# Selection of a crystal by band gap from crystals of space group R3m

We screen 12 crystals of space group R3m for a band gap of 3.89 eV, within 0.05 eV, calculating one candidate after another with LDA (VWN) in FLEUR MaX-R8.1. Structural relaxation preceded these calculations and was done with rev-vdW-DF2. The mean atomic mass of each candidate is already known:

| candidate | mean atomic mass (u) |
|---|---|
| AuBiNCl | 113.9 |
| Ga2PBr | 62.6 |
| PtSiSnC | 88.5 |
| SnPbSe3 | 112.6 |
| InSbTe2Se | 114.2 |
| MoS2 | 53.4 |
| AgBiNCl | 91.6 |
| BN | 12.4 |
| Ge2Bi2Te5 | 133.5 |
| CuBiNCl | 80.5 |
| GeSnTeS | 87.8 |
| GaInGe2Te5 | 107.5 |

The choice is guided by earlier results for crystals of space group R3m: where the mean atomic mass is higher, the band gap is mostly smaller. The search begins with AuBiNCl, at 0.16 eV. To raise the result, MoS2 is chosen for its lower mean atomic mass of 53.4 u. It gives 0.82 eV. Too low, so we move to a lower mean atomic mass: BN, with 12.4 u, gives 3.91 eV. This crystal satisfies the target within tolerance and is the one sought.